This search determines which of 11 crystals that contain antimony reaches a band gap of 0.761 eV within 0.050 eV. The band gap is obtained with HSE06 in VASP, for one candidate per run. The geometries are those obtained from an earlier relaxation with r2SCAN. Each candidate is listed with its mean atomic mass, which does not need to be calculated.

| candidate | mean atomic mass (u) |
|---|---|
| Al6Sb2AsP3 (P3m1) | 47.77 |
| AlGaIn2Sb4 (Pmm2) | 101.67 |
| Al2Ga5In3Sb10 (Pm) | 98.23 |
| InAlSb2 (Pmn2_1) | 96.33 |
| B2SbAs (Cm) | 54.58 |
| Cu3SbSe4 (Pmm2) | 78.54 |
| Pt2Sb2PCl (P2_1) | 116.68 |
| In4BiSb3 (P-43m) | 129.19 |
| Al5GaSb6 (P3m1) | 77.93 |
| Ga2InSbP2 (Imm2) | 73.00 |
| GaIn3Sb4 (Pmm2) | 112.65 |

Earlier results for crystals that contain antimony show that those with a higher mean atomic mass mostly have a smaller band gap. This guides the choice of candidates.

For In4BiSb3, the first crystal calculated, the band gap comes out as 0.000 eV.

To raise the result, InAlSb2 is chosen, whose mean atomic mass is lower (96.33 u). Its value is 1.093 eV.

From a linear estimate, the target corresponds to a mean atomic mass near 106.31 u. AlGaIn2Sb4, with 101.67 u, is the nearest remaining choice and gives 0.783 eV.

The value lies within the tolerance around the target of 0.761 eV, so this crystal is the one sought.